**Matching a chosen shear modulus within crystals that contain oxygen**

Runs with SevenNet-l3i5 in SevenNet 0.13.0 are made on 11 crystals that contain oxygen, one candidate at a time, to find one with a shear modulus of 42 GPa to within 2 GPa.

The table below gives the formation energy of every candidate, taken from earlier calculations.

<table>
<tr><th>candidate</th><th>structure</th><th>formation energy (eV/atom)</th></tr>
<tr><td>SrCa3O4</td><td>R-3m</td><td>−2.88</td></tr>
<tr><td>Na2Ca6BiSbO12</td><td>R-3</td><td>−2.26</td></tr>
<tr><td>BaSrTa2O6</td><td>P4/mmm</td><td>−2.87</td></tr>
<tr><td>ScGaO3</td><td>P6_3cm</td><td>−2.70</td></tr>
<tr><td>Sc2TaNbO8</td><td>P2</td><td>−3.10</td></tr>
<tr><td>MgGeO2</td><td>R-3m</td><td>−1.59</td></tr>
<tr><td>PbSO4</td><td>Pmn2_1</td><td>−1.45</td></tr>
<tr><td>Ba2SrO3</td><td>P-3m1</td><td>−2.56</td></tr>
<tr><td>KLaHf2O6</td><td>P4/mmm</td><td>−3.30</td></tr>
<tr><td>LuYTa2O8</td><td>C2</td><td>−3.26</td></tr>
<tr><td>Si2GeSnO8</td><td>C2</td><td>−2.11</td></tr>
</table>

Earlier results for crystals that contain oxygen show that those with a higher formation energy mostly have a lower shear modulus, which guides the choice here.

Starting with Si2GeSnO8: 22 GPa. Since that is too low, ScGaO3 is run next for its lower formation energy (−2.70 eV/atom). It gives 77 GPa. A straight line through the last two results puts the target at a formation energy of about −2.32 eV/atom. Of those left, Na2Ca6BiSbO12 (−2.26 eV/atom) is nearest, and it gives 42 GPa. That matches the target of 42 GPa. Search closed after three runs.